### Searching crystals of space group I4_1/amd that contain nitrogen for a given formation energy

Which of 11 crystals of space group I4_1/amd that contain nitrogen has a formation energy of −0.2526 eV/atom, within 0.0500 eV/atom? Candidates are calculated one at a time, using PBEsol in GPAW 26.7.0. For every candidate, the mean atomic mass is already known:

| candidate | mean atomic mass (u) |
|---|---|
| Mo2N | 68.64 |
| ScInN2 | 46.95 |
| ScAlN2 | 24.99 |
| V2N | 38.63 |
| TiNbN2 | 42.20 |
| Ta2CN | 96.98 |
| NbMoN2 | 54.22 |
| W2N | 127.23 |
| Ta2N | 125.30 |
| Sn2N | 83.81 |
| Ti2N | 36.58 |

Earlier results cover crystals of space group I4_1/amd that contain nitrogen. In these, the formation energy is mostly higher where the mean atomic mass is higher. The search uses this as a guide.

First up: Ta2N, with a calculated formation energy of −0.9604 eV/atom. The result is too low. Next is W2N, with a higher mean atomic mass (127.23 u). It gives −0.2255 eV/atom. This is the crystal that was looked for. The search took two runs.